Band gap of AlP (zinc blende) as a function of shear strain between [110] and [001]

Target: band gap of AlP (zinc blende) equal to 1.39 eV ± 0.02 eV, varying the shear strain between [110] and [001]. Method: LDA, run in GPAW 26.7.0. Before the calculations reported here, each structure was relaxed using r2SCAN. The set of permitted settings is restricted to 0, +1.5, +3 and +4.5 %.

A first calculation at +3 % returns 1.36 eV.

Too low. With one point the direction is undetermined, so the next run is at +1.5 %: 1.44 eV. None of the available settings gives a result within the tolerance of the target value. The results for +1.5 % and +3 %, which are neighbours, enclose 1.39 eV. The closer one belongs to +3 % and amounts to 1.36 eV. Linear interpolation places the target at about +2.4 %.